The aim is to find, among 12 crystals that contain silicon, a crystal whose Debye temperature is 341.70 K to within 10.00 K. Candidates are calculated one after another using PET-OMat-S in UPET 0.3.1.

The candidates and their mean atomic mass, which is already known, are given below.

```
candidate,structure,mean atomic mass (u)
HfNiIr2Si4,Pm,92
Ni4Pd3Si,Pm,73
TiSiC2,Cm,25
Ni2IrSi2Ge,Pm,73
Ga2SiSe,I-42d,62
Co3Ru2Si10,R-3m,44
Si5GeSnC,Amm2,43
HfW2Si6,C2/m,79
Co4NiSi10,C2/m,38
Ta2Si3C5,R3m,51
Ti2Pt2SiGe,R3m,98
Ni3RuSi2Ge2,Pm,60
```

The selection is guided by a trend seen in earlier results for crystals that contain silicon: those with a higher mean atomic mass tend to have a lower Debye temperature. The first result, for HfW2Si6, is 505.43 K. The result is too high, so a crystal with a higher mean atomic mass is taken next: Ti2Pt2SiGe, with a mean atomic mass of 98 u. It gives 334.13 K. This is the crystal that was sought, and the search ends here.